The question here is which of 11 crystals that contain phosphorus has a shear modulus of 51 GPa, within 4 GPa, where the shear modulus is calculated with optB88-vdW in CP2K 2026.2 one candidate at a time. Below is the volume per atom of every candidate as obtained in earlier calculations.

| candidate | structure | volume per atom (Å³) |
|---|---|---|
| GaP | P6_3/mmc | 25.3 |
| Al3As2P | I-4m2 | 22.6 |
| NbP | I4_1md | 16.2 |
| GaBP2 | P-4m2 | 16.1 |
| AlP | rock salt | 16.5 |
| TaP | I4_1md | 16.0 |
| ZnGeP2 | I-42d | 20.8 |
| InSnPBr | R3m | 28.4 |
| B2PN | R3m | 8.9 |
| Al3BAs2P2 | P3m1 | 19.9 |
| Al6Sb3As2P | Cm | 26.3 |

For crystals that contain phosphorus, earlier results suggest that the volume per atom and the shear modulus mostly move in opposite directions, so those with a larger volume per atom tend to have a lower shear modulus. This guides the choice. A first calculation for TaP gives a shear modulus of 117 GPa. Because the result is too high, we choose GaP next, whose volume per atom of 25.3 Å³ is larger. Its value is 19 GPa. A linear estimate based on the last two results points to a volume per atom of about 22.3 Å³. Among the candidates still open, Al3As2P (22.6 Å³) is nearest, giving 44 GPa. The linear estimate from the last two results is a volume per atom of about 21.8 Å³, so we take ZnGeP2, whose volume per atom of 20.8 Å³ is nearest among those left. It gives 42 GPa. Contrary to the rule of thumb, ZnGeP2 takes us further from the target, which shows that the volume per atom alone does not decide the outcome. We carry on from here. Because the result is too low, we choose Al3BAs2P2 next, whose volume per atom of 19.9 Å³ is smaller. Its value is 50 GPa. This is the crystal we were looking for, so the search ends here, after five runs.